We look for a crystal among 11 crystals that contain nitrogen whose mean nearest-neighbour distance is 1.6546 Å, to within 0.0200 Å. Each candidate is calculated in turn, using PBE in VASP.

The known mean atomic mass of each candidate is given in the following table.

```json
[
  {"candidate": "Zr2Nb4C3N3 (P3m1)", "mean atomic mass (u)": 52.68},
  {"candidate": "Al3InN4 (P3m1)", "mean atomic mass (u)": 31.47},
  {"candidate": "ScGaN2 (Pmmn)", "mean atomic mass (u)": 35.67},
  {"candidate": "Ta7WCN5 (Amm2)", "mean atomic mass (u)": 109.47},
  {"candidate": "Ti3Nb2C2N3 (R3m)", "mean atomic mass (u)": 39.55},
  {"candidate": "ScAlGa4N6 (Cm)", "mean atomic mass (u)": 36.24},
  {"candidate": "Mg14SiGeN12 (I222)", "mean atomic mass (u)": 21.75},
  {"candidate": "ZrN (P6_3/mmc)", "mean atomic mass (u)": 52.62},
  {"candidate": "HfSi5N8 (Pm)", "mean atomic mass (u)": 30.78},
  {"candidate": "ScBN2 (Pmmn)", "mean atomic mass (u)": 20.95},
  {"candidate": "TaNiN2 (P-6m2)", "mean atomic mass (u)": 66.91}
]
```

Within crystals that contain nitrogen, the mean atomic masses and mean nearest-neighbour distances from earlier results mostly rise together. A higher mean atomic mass thus points to a larger mean nearest-neighbour distance. This guides which candidate is tried next.

The search begins with Ti3Nb2C2N3, which gives a mean nearest-neighbour distance of 2.1669 Å. The value is above the target. The next candidate needs a lower mean atomic mass. ScBN2 has 20.95 u and gives 1.6597 Å. This crystal meets the requirement. The search ends after two runs.